Finding among crystals of space group P4/nmm a crystal with a target longitudinal speed of sound

The target was a longitudinal speed of sound of 3.8 km/s, with a tolerance of 0.1 km/s, and the candidates were 11 crystals of space group P4/nmm. Each run used PET-OMat-S in UPET and covered a single candidate.

For every candidate, the mean atomic mass had been known beforehand. The table below gave it.

| candidate | mean atomic mass (u) |
|---|---|
| CaLiBi | 85.33 |
| KMgP | 31.46 |
| LiBeP | 15.64 |
| NaZnGe | 53.67 |
| TiNbCu | 68.11 |
| Mn2GaCo4Si | 55.43 |
| ZrTiAl6 | 37.62 |
| TaNbN | 95.95 |
| ScHfSn | 114.05 |
| NiIrAs | 108.61 |
| YClO | 46.79 |

For crystals of space group P4/nmm, earlier results indicated that a higher mean atomic mass mostly went with a lower longitudinal speed of sound. We used this to choose among the candidates.

The first candidate was YClO, whose longitudinal speed of sound came out as 5.0 km/s.

Being too high, the result led to the choice of TiNbCu, a crystal with a higher mean atomic mass of 68.11 u, which yielded 5.0 km/s.

Since the last result was too high, a candidate with a higher mean atomic mass was taken. For TaNbN (95.95 u), 5.5 km/s was obtained.

The calculation for TaNbN moved the result away from the target. The rule of thumb had not held here, so mean atomic mass could not be the whole story, and we went on. Being too high, the result led to the choice of ScHfSn, a crystal with a higher mean atomic mass of 114.05 u, which yielded 3.9 km/s.

This crystal fell within the tolerance, so the search was complete after four runs.